We searched 11 crystals that contain zirconium for a band gap of 4.2 eV within 0.1 eV, calculating one candidate at a time with RPBE in SIESTA 5.4.2. These calculations use structures relaxed with PBEsol.

Candidates and their mean atomic mass, known beforehand:

```
candidate  structure  mean atomic mass (u)
Zr2CrN      P6_3/mmc                 62.11
ZrNb3N4        Pm-3m                 53.25
ZrHf2SnO8       Pmm2                 57.91
BaSrZr2O6     P4/mmm                 50.34
ZrHf2SiO8       Pmm2                 50.36
ZrHf2GeO8       Pmm2                 54.07
ZrHf2TiO8       Pmm2                 52.01
ZrHfAl6         I4mm                 53.95
ZrTaV2Si4       Pmmm                 60.80
ZrHf2VSi4       Pmm2                 76.44
Zr3HfO8         Pmm2                 48.35
```

Earlier results for crystals that contain zirconium show that those with a higher mean atomic mass mostly have a smaller band gap, which guides the choice.

The search begins with ZrHf2SnO8, at 2.6 eV. Too low. Next is BaSrZr2O6, with the lower mean atomic mass of 50.34 u, giving 3.3 eV. Below the target, hence Zr3HfO8 next, whose mean atomic mass of 48.35 u is lower. Result: 4.1 eV. The target, 4.2 eV, is met within tolerance, so the search ends with this crystal after three runs.